Finding the right biaxial strain in the (001) plane for the volume per atom of K6TaNbO16 (C2)

The aim was a volume per atom of 15.676 Å³ for K6TaNbO16 (C2), within 0.020 Å³, by adjusting the biaxial strain in the (001) plane. All runs were PBE calculations in VASP. Bear in mind that the only settings available for runs are -3, -2, -1 and 0 %.

Starting at 0 %, I obtained 16.028 Å³.

So far the value had come out too high. As stretching a crystal usually gives it more volume, the sensible next step was -2 %, and that run gave 15.689 Å³.

That falls within the tolerance, so no further runs were needed.